For TbCuAs2 (P4/nmm), the biaxial strain in the (001) plane is adjusted until the mean nearest-neighbour distance comes to 2.6903 Å, within 0.0020 Å. The mean nearest-neighbour distance is calculated with SevenNet-l3i5 in SevenNet 0.13.0. Runs are available only at -0.75, 0, +0.75 and +1.5 %.

Starting at +0.75 %, the calculation gives 2.6955 Å. So far the result is too high. Because stretching a crystal usually moves its atoms apart, the search moved to 0 %. That run gave 2.6860 Å. The result for 0 % lies on one side of 2.6903 Å, and the result for +0.75 % lies on the other. No setting lies between 0 % and +0.75 %. Neither result is close enough. The nearer result belongs to 0 % and is 2.6860 Å. A linear estimate for the target setting is about +0.34 %.